The aim is the biaxial strain in the (110) plane at which the mean nearest-neighbour distance of MgScAg2 (Heusler) comes to 2.814 Å, within 0.006 Å. The runs use PBE in SIESTA. The accessible settings are limited to -3.6, -2.4, -1.2 and 0 %.

Run one, at 0 %: 2.929 Å. The value so far is too high. Since stretching a crystal usually moves its atoms apart, the next run uses −2.4 %, which gives 2.854 Å. Drawing a straight line through the last two points puts the target near −3.7 %. At −3.6 %, the nearest available setting, the value is 2.817 Å. That result meets the target of 2.814 Å within the tolerance. The search stops after three runs.

The table gives every run from this text, in order of execution.

```
strain (%)  mean nearest-neighbour distance (Å)
0                                         2.929
−2.4                                      2.854
−3.6                                      2.817
```